This search looks for the biaxial strain in the (001) plane that brings the volume per atom of Mn2AsCl (P4mm) to 20.29 Å³, within 0.03 Å³, using rev-vdW-DF2 in VASP. Calculations are available at -1.2, 0, +1.2 and +2.4 % and at no other settings.

Starting at −1.2 %: 20.11 Å³. Stretching a crystal usually gives it more volume. With the current value too low, that points to +1.2 %, which gives 20.47 Å³.

By a straight line through the last two points, the target lies at about 0.0 %. The run at 0 %, the closest setting available, gives 20.29 Å³. Close enough to 20.29 Å³, and the search stops here.